# Adjusting pressure to reach a set density in Si6GeSn (P-42m)

The aim was to find the pressure at which the density of Si6GeSn (P-42m) reached 3.454 g/cm³, within 0.004 g/cm³. Calculations with SevenNet-0 in SevenNet were used to answer this. Runs were possible only at the following settings: 0, 0.5, 1, 1.5 and 2 GPa.

The first run, at 0 GPa, gave 3.379 g/cm³. The current value was too low, and pressure raises the density. Accordingly, 1 GPa was chosen as the next setting. Its run gave 3.421 g/cm³. Following a straight line through the last two points, the target was expected at about 1.79 GPa. The next run, at 2 GPa, gave 3.461 g/cm³. The target lay between the results at 1 GPa and 2 GPa, so the next run was made at 1.5 GPa, between the two. It gave 3.442 g/cm³. The search ended without a setting that met the tolerance. The target of 3.454 g/cm³ lay between the results for the neighbouring settings 1.5 GPa and 2 GPa, but neither was close enough. The closer of the two was 2 GPa, with 3.461 g/cm³. A straight line between the two results reached the target at about 1.82 GPa.